The aim was to identify the biaxial strain in the (001) plane at which LaNbPb2O6 (Amm2) has a minimum direct gap of 4.332 eV, within 0.007 eV. To this end, HSE06@PBE calculations were carried out with GPAW 26.7.0. Prior to these calculations, all structures were relaxed at the PBE level. No runs are possible at settings other than -1.5, -0.75, 0, +0.75 and +1.5 %.

The search was started at -1.5 %, where 4.237 eV was found. The first run was performed at an end of the range of settings and fell short of the target. The remaining candidates therefore lay on one side only, and the calculation was repeated with 0 %, giving 4.304 eV.

From a straight line through the two most recent points, the target is expected at about +0.63 %. The run at +0.75 %, the nearest available setting, yielded 4.337 eV. This is within the tolerance, and the search was therefore ended.